### Effective hole mass screening across crystals that contain sulfur

Question: which of 14 crystals that contain sulfur has an effective hole mass of 0.757 mₑ, within 0.080 mₑ? The effective hole mass is calculated with PBEsol in VASP, one candidate at a time.

Values of the minimum direct gap from earlier calculations are given for each candidate in the table below.

```
candidate  structure  minimum direct gap (eV)
Au3AsS3          R3c                    1.459
CdPbSeS         P3m1                    1.470
HfSnSO2       P4/mmm                    0.623
PtS         P4_2/mmc                    0.456
B2S3          P3_121                    2.041
Cd10Se9S          Cm                    0.503
Tl3SbS3          R3m                    1.162
Zn3HgSeS3        R3m                    0.975
K3SbS3           R3c                    2.637
CoSbS          P2_13                    0.697
WSO6          P42_12                    0.557
LaScB2S6         R-3                    2.014
Zn4S3O            Cm                    0.687
MgZnCd2S4         Cm                    1.623
```

Earlier results for crystals that contain sulfur show that those with a larger minimum direct gap mostly have a larger effective hole mass. This guides the choice of candidates.

The search begins with Zn4S3O, for which the calculated effective hole mass is 0.364 mₑ.

The value is below the target. The next candidate, Zn3HgSeS3, has a larger minimum direct gap (0.975 eV) and gives 0.267 mₑ.

With Zn3HgSeS3, the result moved away from the target instead of toward it. The minimum direct gap alone does not decide, and the search is continued. Since the result falls short of the target, the search turns to Au3AsS3, whose minimum direct gap is larger, at 1.459 eV. Its result is 0.752 mₑ.

This is within the tolerance of the target, so this crystal is the one sought.